### Which share of In replaced by Al gives In6AsP5 (R3) the wanted mean nearest-neighbour distance

I looked for the share of In replaced by Al at which the mean nearest-neighbour distance of In6AsP5 (R3) comes to 2.505 Å, within 0.010 Å, using PBE in VASP 6.6.1. We can only run the calculations at 0, 16.7, 50, 83.3 and 100 %.

The first setting is 50 %. The result is 2.433 Å. Since the result is too low and a single run shows no direction, I ran 100 % next. It gives 2.389 Å.

The last step went the wrong way, so the next run is at 16.7 %, on the other side. It gives 2.503 Å. This meets the target of 2.505 Å within the tolerance, and the search stops after three runs.

The table lists every run from the steps above, in order.

| share replaced (%) | mean nearest-neighbour distance (Å) |
|---|---|
| 50 | 2.433 |
| 100 | 2.389 |
| 16.7 | 2.503 |